The aim is to find the biaxial strain in the (001) plane at which GaN (zinc blende) has a band gap of 1.39 eV, to within 0.01 eV. The runs use PBE+D3(BJ) in Quantum ESPRESSO 7.5. Before these calculations, the structures were relaxed with PBE. We can only run the calculations at -0.75, 0, +0.75 and +1.5 %.

The first run, at -0.75 %, gives 1.59 eV. The value from the first run, made at the extreme setting, is too high. With only one direction left, we take 0 % next. The result is 1.57 eV. Right direction, but still short. Going on to +0.75 % gives 1.48 eV. Following a straight line through the two latest results, the target should lie near +1.50 %. The run at +1.5 %, the nearest setting, gives 1.39 eV. The value lies within the tolerance of the target, so no further runs are needed.